## Screening crystals of space group I-4m2 that contain phosphorus by maximum zone-centre phonon frequency without LO shift

Here is the search for a maximum zone-centre phonon frequency without LO shift of 325.52 cm⁻¹, within 5.00 cm⁻¹, among 10 crystals of space group I-4m2 that contain phosphorus. The maximum zone-centre phonon frequency without LO shift was calculated for one candidate at a time, with PBE in VASP. For each candidate, the bulk modulus is known from earlier work, and I've listed it below.

| candidate | bulk modulus (GPa) |
|---|---|
| AlGa2P3 | 78.5 |
| AlB2PN2 | 207.4 |
| Al2TlP3 | 69.7 |
| In2TlP3 | 54.5 |
| Ga2TlP3 | 64.8 |
| AlIn2SbP2 | 56.0 |
| In3SbP2 | 50.0 |
| Ga2In3P5 | 65.6 |
| Ga3As2P | 65.7 |
| Ga3BiP2 | 57.1 |

I chose candidates with one trend in mind: in earlier results for crystals of space group I-4m2 that contain phosphorus, those with a higher bulk modulus tend to have a higher maximum zone-centre phonon frequency without LO shift.

The search began with Ga3As2P, giving 335.68 cm⁻¹. With the result too high, I turned to Ga2TlP3, which has a lower bulk modulus (64.8 GPa), and obtained 335.99 cm⁻¹. The result for Ga2TlP3 moved away from the target, against the rule of thumb, so the bulk modulus is clearly not all that counts. Being above the target, this pointed towards a lower bulk modulus, so I took Ga3BiP2 next, with a bulk modulus of 57.1 GPa, and got 322.61 cm⁻¹. So this is the crystal in question, and the search ended after three runs.